The target for PtSn (NiAs type) is a Young's modulus of 130.8 GPa, within 0.5 GPa. The setting to find is the pressure, and PET-OMAD-S calculations in UPET are used for it. The available settings are 0, 2, 4 and 6 GPa, and no others.

Run one is at 0 GPa and yields 124.5 GPa. We started at the end of the range, and the result came out too low. That leaves settings on one side only. Next is 4 GPa, which gives 130.8 GPa. That is within the tolerance, so the search stops here.